Candidate selection for a required band gap among crystals of three elements

The task is to find which of 10 crystals of three elements has a band gap of 4.206 eV, to within 0.200 eV. The band gap is calculated for one candidate at a time with r2SCAN+D3(BJ)-ATM in the unnamed plane-wave code. Structural relaxation was carried out separately, with r2SCAN, prior to these calculations.

The following table gives the known mean atomic mass for every candidate.

| candidate | mean atomic mass (u) |
|---|---|
| Zn5Cd2S7 (R3m) | 55.4 |
| Zn2SeS (I-42d) | 60.4 |
| HfSi3O8 (C222) | 32.6 |
| Cd4TeS3 (R-3m) | 84.2 |
| Cu3Ag3Sn2 (P4mm) | 94.0 |
| YTaO4 (C2/c) | 55.6 |
| LiNbO3 (C2/c) | 29.6 |
| ZrHfO4 (Pc) | 55.6 |
| WMo3N4 (P2/m) | 66.0 |
| LuTaO4 (C2/c) | 70.0 |

Past results for crystals of three elements suggest that a higher mean atomic mass mostly means a smaller band gap, and this is used to guide the search.

The first calculation, for WMo3N4, yields 0.000 eV.

This is below the target, so a crystal with a lower mean atomic mass was chosen next: LiNbO3, whose mean atomic mass is 29.6 u. It gives 4.077 eV.

The result lies within tolerance of the target of 4.206 eV, so the search closes with this crystal.